This page records a search for the biaxial strain in the (0001) plane that brings the density of states near the Fermi level of TaNbCo6 (P-6m2) to 0.929 states/eV per atom (tolerance 0.002 states/eV per atom), using PBEsol in VASP. Runs are possible at -2.4, -1.2, 0, +1.2 and +2.4 % and at no other settings.

At 0 % the result is 0.953 states/eV per atom. The result is too high. I made a second run at +1.2 % to find the direction, and it gives 0.986 states/eV per atom. The linear estimate from the last two points is about −0.9 %. I ran the closest available setting, −1.2 %, and got 0.932 states/eV per atom. I kept going the same way, to −2.4 %, and got 0.928 states/eV per atom. This lies within the tolerance, which ends the search after four runs.

All runs mentioned so far, in the order I made them:

| strain (%) | DOS within 0.2 eV of the Fermi level (states/eV per atom) |
|---|---|
| 0 | 0.953 |
| 1.2 | 0.986 |
| −1.2 | 0.932 |
| −2.4 | 0.928 |